### Tuning the mean nearest-neighbour distance of Au (fcc) by thickness of a film with (110) faces

Goal: find the thickness of a film with (110) faces at which the mean nearest-neighbour distance of Au (fcc) equals 2.761 Å to within 0.004 Å. Method: PET-OMAD-S calculations in UPET. For this question, the set of allowed settings is fixed: 5.7, 11.4, 17.2 and 22.9 Å.

The first run, at 17.2 Å, gives 2.828 Å.

The value is above the target. With only one run we cannot tell which way to move, so we try 5.7 Å. The result is 2.759 Å. The value is close enough to the target of 2.761 Å, so no further run is needed.